The aim of this experiment is to find the pressure at which Al3InAs2P2 (R3m) has a lattice parameter c of 78.6665 Å, with a tolerance of 0.0700 Å. The runs use PBE+D3 in SIESTA. The possible settings for a run are limited to 0, 1, 2 and 4 GPa, so the answer has to be found among these values.

We begin at 0 GPa, which yields 79.3444 Å. The value so far is too high. Since pressure usually shortens the lattice parameters, the next run moves to 1 GPa, which gives 78.9884 Å. A linear estimate from the last two points puts the target near 1.9 GPa, so the run is made at 2 GPa, the closest setting available, and gives 78.6481 Å. That is within the tolerance, and no further run is needed.

For reference, every run from the steps above is collected here in the order it was made.

| pressure (GPa) | c (Å) |
|---|---|
| 0 | 79.3444 |
| 1 | 78.9884 |
| 2 | 78.6481 |